Finding the biaxial strain in the (0001) plane that gives Si5Sn (P3m1) a chosen volume per atom

Here we look for the biaxial strain in the (0001) plane at which the volume per atom of Si5Sn (P3m1) equals 21.11 Å³, within 0.08 Å³, based on LDA calculations in CP2K. Runs are available only at the following settings: -2.4, -1.2, 0, +1.2 and +2.4 %.

The first calculation is done at 0 % and comes out at 21.55 Å³. Going to −2.4 % is the natural next step, because the value is too high and stretching a crystal usually gives it more volume. The run at −2.4 % gives 20.76 Å³. A linear estimate from the last two runs points to about −1.3 %. The run is made at −1.2 %, the nearest available setting, and yields 21.15 Å³. This is close enough to 21.11 Å³, so no further runs are needed.